Using PBEsol in the unnamed plane-wave code, I searched for the isotropic strain at which ZnSiP2 (chalcopyrite) has a width of the top valence band of 1.17 eV, within 0.01 eV. My runs can be set up at 0, +0.75, +1.5, +2.25 and +3 % and nowhere else.

At 0 %, the first run gives 1.30 eV. At the extreme setting used first, the result was too high. I therefore turned to the remaining side and ran +0.75 %, which gives 1.25 eV. Taking the last two runs and joining them by a straight line gives about +1.95 % for the target. Running +2.25 %, the closest available, gives 1.17 eV. This is within the tolerance, so I ended the search here.